## Which of the crystals with the rock-salt structure has the wanted lattice parameter a

Among 10 crystals with the rock-salt structure, one with a lattice parameter a of 5.56 Å, within 0.10 Å, is sought. Calculations with BLYP in GPAW 26.7.0 are run one candidate at a time.

The mean atomic mass is known for all candidates. It is listed below.

```
candidate  mean atomic mass (u)
PbSe                        143
PbS                         120
GaN                          42
NiO                          37
CoO                          37
HfN                          96
InPd                        111
PbTe                        167
MgO                          20
KBr                          60
```

We choose candidates using a trend in earlier results for crystals with the rock-salt structure. In these, the lattice parameter a is mostly larger when the mean atomic mass is higher. First, PbTe is calculated. The result is 6.72 Å. Too high. A crystal with a lower mean atomic mass is next. InPd has 111 u and gives 5.62 Å. This matches the target of 5.56 Å. The search stops with this crystal.